Calculations with MACE-MPA-0+D3(BJ) in MACE are used to search 8 rhenium-doped crystals that contain sulfur. The target is a substitution energy of 1.25 eV, with a tolerance of 0.01 eV. One candidate is calculated at a time. Earlier calculations give the change in volume per atom for every candidate. The following table lists them.

| candidate | crystal structure | defect | change in volume (%) |
|---|---|---|---|
| WMo3S8 | Pmm2 | Re-doped, cell of 24 atoms | 1.547 |
| MoS2 | P6_3/mmc | Re-doped, cell of 24 atoms | 1.441 |
| WMoSe2S2 | P3m1 | Re-doped, cell of 24 atoms | 0.592 |
| Mo4SeS7 | Pm | Re-doped, cell of 24 atoms | 1.200 |
| Mo2TeS3 | P3m1 | Re-doped, cell of 24 atoms | 1.207 |
| Mo2SeS3 | P-6m2 | Re-doped, cell of 36 atoms | 0.283 |
| ZnS | wurtzite | Re-doped, cell of 48 atoms | -0.247 |
| Mo4Te3Se2S3 | P3m1 | Re-doped, cell of 36 atoms | -0.343 |

We draw on earlier results for rhenium-doped crystals that contain sulfur. In these, a larger change in volume per atom usually comes with a lower substitution energy. The search is guided accordingly. The search starts with Re-doped MoS2, which gives 1.28 eV. The result lies above the target. We therefore turn to a crystal with a larger change in volume per atom: Re-doped WMo3S8, at 1.547 %. Its value is 1.25 eV. This is the crystal we were looking for.